Using HSE06 in VASP, we seek the pressure for which the density of ZnSe (zinc blende) comes to 5.33 g/cm³, allowing a tolerance of 0.01 g/cm³. Runs were possible at 0, 0.5, 1 and 2 GPa and at no other settings, which limits the question to these points.

The search opens with a run at 0.5 GPa, which gives 5.22 g/cm³. The value so far was too low. Because pressure raises the density, the next run used 2 GPa, which gave 5.33 g/cm³. The result falls within the tolerance, which ends the search after two runs.